## Finding the share of Cd replaced by Mg that gives CdO (zinc blende) the wanted band gap

I want to find the share of Cd replaced by Mg at which CdO (zinc blende) has a band gap of 4.39 eV, to within 0.20 eV. The runs use r2SCAN in VASP. Structural relaxation was done beforehand with PBEsol. For reference, the settings that can be run are 25, 50, 75 and 100 %. Values in between cannot be computed directly.

At 50 % the result is 1.53 eV. Too low so far. Since a single run gives no direction, a second one follows at 25 %, with 0.87 eV. The last step went the wrong way, so the next run is at 75 %, on the other side. It gives 2.63 eV. Still short of the target in the same direction. The run at 100 % gives 4.26 eV. This meets the target of 4.39 eV within the tolerance, which ends the search.